Finding the pressure that gives Zn4TeSe2S (Pmm2) a chosen minimum direct gap

Using WC in SIESTA 5.4.2, we look for the pressure that brings the minimum direct gap of Zn4TeSe2S (Pmm2) to 1.083 eV, within 0.010 eV. The answer has to come from a fixed set of settings, because runs are possible only at 0, 1, 2 and 4 GPa.

We start with 0 GPa and obtain 0.964 eV. Our first choice is the setting at one end of the range, and the result is too low. Only one side is left to search. We continue with 2 GPa, which gives 1.083 eV. This is within the tolerance, so the search stops here.